Search over shear strain between [001] and [010] for a chosen minimum direct gap of HfB2O5 (P2_1/c)

The aim was to find the shear strain between [001] and [010] at which the minimum direct gap of HfB2O5 (P2_1/c) reached 4.54 eV, within 0.01 eV. Calculations with PBE in GPAW were used. Runs were possible only at 0, +2.25, +4.5 and +6.75 %.

Run 1 was made at +6.75 % and gave 4.49 eV.

The search opened at an extreme setting. The value there was under the target, so the next run moved inward to +4.5 %, which yielded 4.54 eV.

This was close enough to 4.54 eV to end the search. In total it took two runs.